### Dependence of the band gap of B6PN5 (Cm) on biaxial strain in the (010) plane

Calculations with the unnamed plane-wave code at the r2SCAN+D3(BJ)-ATM level are used to find the biaxial strain in the (010) plane at which B6PN5 (Cm) has a band gap of 1.52 eV ± 0.02 eV. No runs are provided outside the set -2, -1, 0, +1 and +2 %.

A first calculation at 0 % gives 1.62 eV. Since the result exceeds the target and one run cannot show the trend, +1 % is tried next. Result: 1.52 eV. That lies within the tolerance, so no further runs are made.